**Finding the share of Ce replaced by Zr that gives CeO2 (fluorite) the wanted volume per atom**

At what share of Ce replaced by Zr does the volume per atom of CeO2 (fluorite) come to 12.42 Å³, within 0.20 Å³? This is settled by calculations with MACE 0.3.16 using MACE-MPA-0. Because runs can be performed only at 0, 25, 75 and 100 %, the discussion that follows is confined to these settings.

Starting at 0 %, one obtains 13.58 Å³. A value that is too high at the very end of the range leaves only the settings on one side to be tried, and the search accordingly moved to 25 %, where the result was 13.01 Å³. The last two results, joined by a straight line, point to a setting of about 51 %. The nearest one, 75 %, gives 11.96 Å³. Although the neighbouring settings 25 % and 75 % bracket the target of 12.42 Å³, neither result lies within the tolerance, so no setting meets the requirement. Of the two, 75 % comes closest with 11.96 Å³, and linear interpolation places the target at about 53 %.